At which biaxial strain in the (001) plane does the volume per atom of Ge3Sn3N8 (Pm) reach 14.448 Å³, within 0.020 Å³? Calculations with PET-OMAD-S in UPET are used to answer this. Calculations are available at 0, +0.75, +1.5 and +2.25 % and at no other settings.

The search opens with a run at 0 %, which gives 14.175 Å³. So far the result is too low. It is known that stretching a crystal usually gives it more volume, and this points the search toward +1.5 %. The value there is 14.442 Å³. This lies within the tolerance of the target, and the search ends after two runs.